The aim is to locate the biaxial strain in its plane for which the electron affinity of ZrS2 (single layer) comes to 5.576 eV within 0.007 eV, using LDA in CP2K. The choice is restricted to -1.5, -0.75, 0, +0.75 and +1.5 %, since those are the only settings at which runs can be made.

At +0.75 %, the first result is 5.556 eV. This falls short of the target, but one point alone does not tell the direction, so the next run is at 0 %. It gives 5.593 eV. The target of 5.576 eV lies between the results for 0 % and +0.75 %, which are neighbouring settings, but neither result is within the tolerance. The closest is 0 % at 5.593 eV, and a straight line between the two results would reach the target at about +0.34 %.